### Finding a crystal with a chosen minimum direct gap among crystals of space group C2

The search looks among 9 crystals of space group C2 for one with a minimum direct gap of 3.570 eV, to within 0.100 eV. Candidates are calculated one after the other with PBEsol in GPAW 26.7.0. The table below lists the mean nearest-neighbour distance of every candidate, taken from earlier calculations.

| candidate | mean nearest-neighbour distance (Å) |
|---|---|
| TiSn2O6 | 1.9190 |
| Cd2Ge2AsP3 | 2.4015 |
| SiSnSe2S2 | 2.2353 |
| ZrHfSe2S2 | 2.4277 |
| BiSbS3 | 2.5592 |
| Si5Ge2C3 | 2.0110 |
| Ti2SiO6 | 1.7119 |
| Si3SnO8 | 1.6597 |
| TaNb3N4 | 2.2018 |

The choice is guided by a trend seen in earlier results for crystals of space group C2: those with a larger mean nearest-neighbour distance mostly show a smaller minimum direct gap.

The search starts with ZrHfSe2S2, whose minimum direct gap comes out as 1.929 eV. Too low, so Si5Ge2C3 is tried next, with a smaller mean nearest-neighbour distance of 2.0110 Å. Its result is 0.484 eV. The result for Si5Ge2C3 does not follow the rule of thumb and lies further from the target. Other factors besides the mean nearest-neighbour distance play a part, and the search goes on. To bring the value up, a crystal with a smaller mean nearest-neighbour distance is chosen: Si3SnO8, at 1.6597 Å. It gives 3.534 eV. That matches the target of 3.570 eV, and the search stops with this crystal.